The lattice parameter a of Ta2NbN3 (P-6) depends on the share of Ta replaced by Zr. Which share of Ta replaced by Zr gives 5.2423 Å, within 0.0020 Å? PBE calculations in VASP are used to find out. Runs are available only at 0, 8.33, 16.67 and 25 %.

At 16.67 %, the first run gives 5.2525 Å. The result is too high. One point does not give a direction. So the next run is at 8.33 %, giving 5.2429 Å. This is within the tolerance. The search ends.